### Pressure required for a target maximum atomic spin moment in FeNi2Ir (Pmm2)

This search looks for the pressure that gives FeNi2Ir (Pmm2) a maximum atomic spin moment of 2.903 μB, with a tolerance of 0.006 μB. All runs use PBE in Quantum ESPRESSO 7.5. The available settings are limited to 0, 3, 6 and 12 GPa.

The search starts at 12 GPa, which gives 2.809 μB.

An end-of-range setting was used first. Its value was too low, and only one direction was left open. The next run, at 3 GPa, gave 2.901 μB. This lies within the tolerance of the target, so the search ends.